Choosing one of the crystals that contain gallium by its band gap

Among 11 crystals that contain gallium, I searched for the one whose band gap is 0.387 eV, with a tolerance of 0.050 eV. I calculated the band gap for each candidate in turn using PBEsol in SIESTA 5.4.2. From earlier calculations, I already knew the mean nearest-neighbour distance of each candidate. These values are listed here:

| candidate | structure | mean nearest-neighbour distance (Å) |
|---|---|---|
| BaGa3Sn2 | P-3m1 | 2.9838 |
| Ga2InBi3 | P-3m1 | 3.0816 |
| Sc3GaN4 | Cmmm | 2.1885 |
| Ga4SiGeSe2 | I-4 | 2.4468 |
| ZnGa2SiO6 | P4/mmm | 1.9187 |
| Ga3AlAs4 | P3m1 | 2.4642 |
| GaAlN2 | Pmn2_1 | 1.9081 |
| GaTlAsP | Pmm2 | 2.4819 |
| GaBiAsP | Pmm2 | 2.5200 |
| AlGa2As2P | Imm2 | 2.4088 |
| AlGaInN3 | P3m1 | 1.9590 |

Since earlier results for crystals that contain gallium show that a larger mean nearest-neighbour distance mostly means a smaller band gap, I used the mean nearest-neighbour distance to decide where to look next.

For AlGaInN3, the first candidate, I got a band gap of 0.857 eV.

Because the result was too high, I looked for a larger mean nearest-neighbour distance and chose Sc3GaN4 at 2.1885 Å. I got 0.416 eV.

This crystal is the one I was looking for, so the search ended there.